We search 10 crystals of three elements for a Drude plasma energy of 6.152 eV, within 0.200 eV. Each candidate needs its own calculation. These use r2SCAN in the unnamed code.

For each candidate, the Fermi velocity is already known from previous calculations. The table collects them.

| candidate | structure | mean Fermi velocity (×10⁵ m/s) |
|---|---|---|
| AlCuAu | half-Heusler | 12.1 |
| Al2RhIr | Heusler | 4.6 |
| InCuPd2 | P4/mmm | 6.7 |
| TaVN2 | P-6m2 | 3.0 |
| Ta2SiC | Pmm2 | 3.4 |
| Al2CuAg | Heusler | 8.8 |
| HfTiB2 | P4/mmm | 6.5 |
| HfTiGe2 | P4/mmm | 4.1 |
| PtWGe2 | Heusler | 7.2 |
| ZrWGe2 | P-6m2 | 3.9 |

For crystals of three elements, earlier results link two properties. A higher Fermi velocity mostly comes with a higher Drude plasma energy. We pick candidates with this in mind.

TaVN2 is calculated first. Its Drude plasma energy is 2.733 eV. The result is below the target. The next candidate should have a higher Fermi velocity. We take PtWGe2, whose Fermi velocity is 7.2 ×10⁵ m/s. It gives 5.139 eV. The last two results give a linear estimate. The target should lie at a Fermi velocity of about 9.0 ×10⁵ m/s. Among those left, Al2CuAg is closest at 8.8 ×10⁵ m/s. It yields 7.312 eV. The search ends here without a match. Based on the results so far and the rule that guided the search, the wanted crystal should have a Fermi velocity between 7.2 ×10⁵ m/s and 8.8 ×10⁵ m/s. None of the untried candidates has a Fermi velocity in that range. The closest result was that of PtWGe2, with 5.139 eV. The search took three runs in total.